The mean nearest-neighbour distance of LuScO3 (P3m1) is to be brought to 2.1739 Å, within 0.0004 Å, by a suitable choice of biaxial strain in the (0001) plane. The calculations use PBE in VASP 6.6.1. The choice is limited to 0, +1.2, +2.4 and +3.6 %, since these are the only settings at which runs can be made.

The first run, at 0 %, gives 2.1586 Å. Here the value is too low, and stretching a crystal usually moves its atoms apart. This points to +1.2 % as the next setting, which yields 2.1676 Å. Drawing a straight line through the two latest points puts the target at roughly +2.0 %. At +2.4 %, the nearest available setting, the result is 2.1732 Å. The result approached the target but fell short, so the search continues at +3.6 %, which gives 2.1750 Å. No setting reaches the target of 2.1739 Å. The neighbouring settings +2.4 % and +3.6 % give results on either side of it, but neither lies within the tolerance. The closer of the two is +2.4 %, with 2.1732 Å. A straight line between the two results crosses the target at about +2.9 %.